A crystal with a change in volume per atom of 0.9 %, within 0.1 %, was searched for among 10 point defects in crystals that contain nickel. To this end, the change in volume per atom was computed with LAMMPS, using MEAM, for one candidate at a time.

For each candidate, the distance to the site's neighbours obtained in earlier calculations is summarized in the table below.

```
candidate,crystal structure,defect,mean distance to neighbours (Å)
MnFeNi6,Fm-3m,"Co-doped, cell of 32 atoms",2.5161
MnCo4Ni3,P-4m2,25% Fe,2.5215
V3Ni,Pm-3n,"Ti-doped, cell of 32 atoms",2.7674
Fe2CoNi2,Cm,25% Mn,2.5314
FeNi,P4/mmm,"Co-doped, cell of 32 atoms",2.5114
Fe4Co3Ni,Im-3m,"Mn-doped, cell of 32 atoms",2.4878
MnFe3Ni12,P4/mmm,8.33% Co,2.5164
Mn2CoNi9,P4/mmm,"Fe-doped, cell of 48 atoms",2.5177
MnFe2Ni9,P4/mmm,11.1% Co,2.5154
FeNi3,Cu3Au type,"Co-doped, cell of 32 atoms",2.4920
```

For point defects in crystals that contain nickel, earlier results indicate that the change in volume per atom is mostly larger when the distance to the site's neighbours is larger. This relation was applied in selecting the candidates. The calculation for Fe2CoNi2 with 25% Mn, chosen as the first candidate, yielded 0.2 %. This result is too low, so a crystal with a larger distance to the site's neighbours was chosen next: Ti-doped V3Ni, whose distance to the site's neighbours is 2.7674 Å. It gave 0.9 %. This crystal is therefore the one that was sought, and the search was ended.